The aim is the biaxial strain in the (001) plane at which W3MoO12 (P4mm) has a strain normal to the plane of -0.600 %, to within 0.100 %. Calculations use PBEsol in VASP. The choice is limited to -1.5, -0.75, +0.75 and +1.5 %, since calculations are possible at these settings and at no others.

A first run at -0.75 % yields 0.709 %.

It is known that a crystal that is stretched in a plane usually gets thinner across it. Because the current value is too high, the next run used +1.5 % and obtained -1.159 %.

A straight line through the last two runs reaches the target at about +0.83 %. The nearest available setting, +0.75 %, gives -0.617 %.

Since the result is within the tolerance, the search ends.

For reference, the runs described so far are listed below in the order of their execution.

\begin{tabular}{lr}
\hline
strain (\%) & normal strain (\%) \\
\hline
-0.75 & 0.709 \\
1.5 & -1.159 \\
0.75 & -0.617 \\
\hline
\end{tabular}